### Locating the biaxial strain in the (0001) plane at which Sn4Se3S5 (P3m1) attains a target density

At what biaxial strain in the (0001) plane does Sn4Se3S5 (P3m1) attain a density of 5.00 g/cm³, to within 0.01 g/cm³? Calculations with PBE+D3(BJ) in VASP 6.6.1 are used to answer this. Calculations are available only at the following settings: 0, +0.8, +1.6 and +2.4 %.

The search begins at 0 %, where the result is 5.09 g/cm³. The result up to this point is too high. Given that stretching a crystal usually lowers its density, the setting +1.6 % is examined next. It gives 5.00 g/cm³. This value satisfies the tolerance, and the search therefore ends.